Here we look for the pressure at which the lattice parameter c of ScInCdO4 (R3m) equals 27.16 Å, within 0.03 Å, based on LDA calculations in the unnamed code. Runs are available only at the following settings: 0, 2.5, 5, 7.5 and 10 GPa.

At 7.5 GPa, the starting point, the result is 27.04 Å. At this point the value is too low. We know that pressure usually shortens the lattice parameters. Following that, the next choice is 2.5 GPa, and the result is 27.30 Å. A linear estimate from the last two runs points to about 5.2 GPa. The run is made at 5 GPa, the nearest available setting, and yields 27.17 Å. That falls within the tolerance, which completes the search in three runs.